### Screening crystals of space group R-3m for a target maximum zone-centre phonon frequency without LO shift

Which of 11 crystals of space group R-3m reaches a maximum zone-centre phonon frequency without LO shift of 194 cm⁻¹, within 20 cm⁻¹? r2SCAN calculations in the unnamed plane-wave code test one candidate at a time.

Known mean atomic mass of the candidates:

| candidate | mean atomic mass (u) |
|---|---|
| AuPt | 196.03 |
| AgGaS2 | 60.43 |
| ScTaC2 | 62.48 |
| AgPt | 151.48 |
| ScNbC2 | 40.47 |
| CuBiO2 | 76.13 |
| YAgO2 | 57.19 |
| NaLuSe2 | 88.98 |
| Sc4GaN5 | 31.96 |
| CuPt | 129.31 |
| CoAgO2 | 49.70 |

Among crystals of space group R-3m, those whose mean atomic mass is higher have mostly shown a lower maximum zone-centre phonon frequency without LO shift in earlier results. The search uses this as a guide.

First up is CuBiO2, at 628 cm⁻¹. To come down, the next choice is AgPt, whose mean atomic mass of 151.48 u is higher. It gives 179 cm⁻¹. This crystal is the one the search was looking for.